One candidate at a time, PET-OMat-S calculations in UPET give the maximum zone-centre phonon frequency without LO shift of 12 crystals of space group P3m1 until one reaches 900.5 cm⁻¹, within 30.0 cm⁻¹.

Known from earlier calculations, the mean nearest-neighbour distance values of the candidates are as follows.

```
candidate    mean nearest-neighbour distance (Å)
Cd4Pb2Se3S3                                 2.67
CoNiRu2                                     2.53
TiTaCrN3                                    2.11
Al8Sb3As4N                                  2.43
Ga5InAs6                                    2.50
YAlBN3                                      1.80
Zn5HgTeSe5                                  2.52
TiNbV2N4                                    2.01
Mg2Zn2SeS3                                  2.41
AlIn7Sb5N3                                  2.46
Si7Ge5                                      2.40
Zn3Hg5SeS7                                  2.48
```

Earlier results for crystals of space group P3m1 show that a larger mean nearest-neighbour distance mostly goes with a lower maximum zone-centre phonon frequency without LO shift. This guides the choice. A first run on Cd4Pb2Se3S3 returns a maximum zone-centre phonon frequency without LO shift of 263.7 cm⁻¹. To bring the value up, the next candidate has a smaller mean nearest-neighbour distance: TiTaCrN3 (2.11 Å). It returns 546.6 cm⁻¹. Too low. A crystal with a smaller mean nearest-neighbour distance comes next: YAlBN3, at 1.80 Å. It gives 1172.7 cm⁻¹. A straight line through the last two results puts the target at a mean nearest-neighbour distance of about 1.93 Å. Closest among those left is TiNbV2N4 (2.01 Å), which gives 695.5 cm⁻¹. No match was found. Given the rule that guided the search and the values found so far, the mean nearest-neighbour distance of the wanted crystal should fall between 1.80 Å and 2.01 Å. Every untried candidate lies outside that range. The nearest value came from TiNbV2N4, at 695.5 cm⁻¹.